# Finding the pressure that gives AlGaIn2O6 (P-6m2) a chosen lattice parameter a

The target is a lattice parameter a of 3.2906 Å for AlGaIn2O6 (P-6m2), within 0.0030 Å, and the variable to adjust is the pressure. Each run was a calculation with SevenNet-l3i5 in SevenNet. For this part of the report, the only settings that could be modelled were 0, 3, 6 and 9 GPa.

The search began with a run at 0 GPa, giving 3.3273 Å.

It is known that pressure usually shortens the lattice parameters. As the result up to this point was too high, this pointed towards 6 GPa, which gave 3.2920 Å.

The result is within the tolerance of the target, so the search finished after two runs.